Calculations with r2SCAN in VASP are used to find out which biaxial strain in the (001) plane brings the in-plane stress of KN3 (I4/mcm) to -0.08 GPa, to within 0.02 GPa. Calculations can only be carried out at the following settings: -1.5, -0.75, +0.75 and +1.5 %.

The search starts at +1.5 %, where the result is 0.14 GPa.

At this stage the value is too high. Since more stretching needs more tensile stress, the search moved to -0.75 %, and the calculation there gave -0.09 GPa. This result is close enough to the target of -0.08 GPa, and the search stops after two runs.